Which of the crystals of three elements reaches the target volume per atom

The study searches 13 crystals of three elements for one with a volume per atom of 22.6 Å³, within 0.6 Å³. We compute the volume per atom for one candidate after another, using PET-OMAD-S in UPET 0.3.1.

We start from the mean atomic mass, which the table gives for each candidate.

| candidate | structure | mean atomic mass (u) |
|---|---|---|
| Nb6CN5 | C2/m | 53 |
| CoNiSi4 | R-3m | 38 |
| PdPtSi | P-62m | 110 |
| TiAlCu | I4mm | 46 |
| Al6CuRu2 | C2/m | 48 |
| Hf2SN2 | P6_3/mmc | 83 |
| Na2BrCl | Amm2 | 40 |
| In4SbAs3 | P3m1 | 101 |
| Zn3CdS4 | P-43m | 55 |
| Y2H2C | P-3m1 | 38 |
| GaAlAs2 | I-42d | 62 |
| Cd3PbS4 | R3m | 84 |
| NbCoSb | half-Heusler | 91 |

The choice follows a trend in earlier results for crystals of three elements: a higher mean atomic mass usually comes with a larger volume per atom.

The first candidate is CoNiSi4, and its volume per atom comes out as 12.7 Å³.

The value falls short, so we move to Cd3PbS4, with a higher mean atomic mass of 84 u. It returns 26.9 Å³.

A linear estimate from the last two results suggests a mean atomic mass of about 70 u. Among those left, GaAlAs2 is nearest, at 62 u. Its result is 22.8 Å³.

This crystal is the one the search looks for, so it ends here.